Here we search for the thickness of a film with (10-10) faces that brings the surface energy of InP (wurtzite) to 0.499 J/m² within 0.005 J/m², using PET-OMat-S in UPET 0.3.1. We can only run the calculation at the following settings: 3.6, 7.3, 10.9 and 14.6 Å.

The starting run at 10.9 Å comes out at 0.512 J/m². Since the result is too high and one run gives no direction, we add a run at 14.6 Å. It gives 0.514 J/m². That moved us away from the target. The next run is at 3.6 Å, on the other side, and gives 0.418 J/m². Between 3.6 Å and 10.9 Å the result crosses the target, so we go to 7.3 Å and obtain 0.500 J/m². Since this lies within the tolerance, we stop here.